Target: a volume per atom of 13.533 Å³ for Ta2WMoSi8 (Cmm2), within 0.030 Å³. Setting: biaxial strain in the (100) plane. Method: MACE-MPA-0 in MACE. Runs can be done only at -3, -2, -1 and 0 %, and at no other settings.

The first run, at -3 %, gives 13.336 Å³. The value so far is too low. Since stretching a crystal usually gives it more volume, the next run uses -2 %, which gives 13.540 Å³. That is within tolerance of the target, so the search stops here after two runs. Interpolated between the runs, the precise target of 13.533 Å³ corresponds to about -2.03 %.